At which pressure does TiSi2SnO8 (P3) have a volume per atom of 18.72 Å³, to within 0.10 Å³? We address this with MACE-MPA-0 calculations in MACE. Only the settings 0, 1.5, 3 and 4.5 GPa were available for the runs.

Run one is at 0 GPa, with a result of 19.47 Å³. The value obtained so far is too high. Since pressure lowers the volume per atom, the search moves to 1.5 GPa. This run gives 18.67 Å³. The result falls within the tolerance. In total, the search took two runs.